Adjusting biaxial strain in the (110) plane to reach a given volume per atom in SiO2 (rutile)

Task: find the biaxial strain in the (110) plane at which the volume per atom of SiO2 (rutile) reaches 8.123 Å³, within 0.020 Å³. Calculations with PBEsol in Quantum ESPRESSO 7.5 answer this. Calculations can be set up at 0, +1, +2 and +3 % and at no other settings.

The first run, at +3 %, gives 8.271 Å³. Stretching a crystal usually gives it more volume. As the value is too high, +1 % is the next setting to try. It gives 7.998 Å³. The last two runs, joined by a straight line, meet the target at roughly +1.9 %. The next run is at +2 %: 8.134 Å³. The result lies within the tolerance, and no further runs are needed.